Goal: one of 16 crystals of three elements with an elastic constant C11 of 420 GPa, within 20 GPa. Candidates are calculated singly with PET-MAD-S 1.6 in UPET. Earlier calculations provide the volume per atom for all candidates, as follows.

| candidate | volume per atom (Å³) |
|---|---|
| MgPb2Se3 (P-3m1) | 26.43 |
| SrTa3C6 (R3m) | 12.42 |
| HfTa2N3 (P-3m1) | 10.99 |
| HfMoC (P31m) | 14.07 |
| GaInN2 (P4/mmm) | 11.09 |
| Ti2AlRu (P3m1) | 15.91 |
| BaCa2Sb2 (P-3m1) | 39.05 |
| Y4P2Se3 (P-43m) | 32.01 |
| NbMo3N4 (P-6m2) | 10.24 |
| GePb2C (P3m1) | 25.29 |
| GaHgTe2 (I4/mcm) | 28.64 |
| Li4BrN (R-3m) | 13.74 |
| Al5Sb2P3 (R3m) | 23.88 |
| V3WC4 (P-3m1) | 9.52 |
| TiSiN2 (R-3m) | 8.57 |
| Sc2PBr3 (P4/mmm) | 25.58 |

For crystals of three elements, earlier results link a larger volume per atom to a lower value of elastic constant C11 in most cases. I pick candidates with this in mind.

The first candidate is Ti2AlRu, with an elastic constant C11 of 196 GPa. Below the target. A crystal with a smaller volume per atom comes next, TiSiN2 with 8.57 Å³, giving 554 GPa. From the last two results, a linear estimate puts the target at a volume per atom of about 11.32 Å³. Among the remaining crystals, GaInN2 is closest with 11.09 Å³. It gives 405 GPa. That matches the target of 420 GPa within the tolerance, and I stop after three runs.